This search determines the biaxial strain in the (001) plane that brings the strain normal to the plane of Ba2NbFeO6 (Amm2) to 0.9 % (tolerance 0.1 %). Each run is a SevenNet-0 calculation in SevenNet. Runs are available only at -1.6, -0.8, +0.8 and +1.6 %.

The first run, at +0.8 %, gives -0.5 %. The result so far is too low. Since a crystal that is stretched in a plane usually gets thinner across it, the next run uses -1.6 %, which gives 1.1 %. With the target bracketed by -1.6 % and +0.8 %, the setting -0.8 % between them comes next. It yields 0.5 %. Between the adjacent settings -1.6 % and -0.8 % the result crosses 0.9 %, yet neither run is within the tolerance. Of the two, -1.6 % is closer, giving 1.1 %. A linear estimate puts the crossing at about -1.33 %.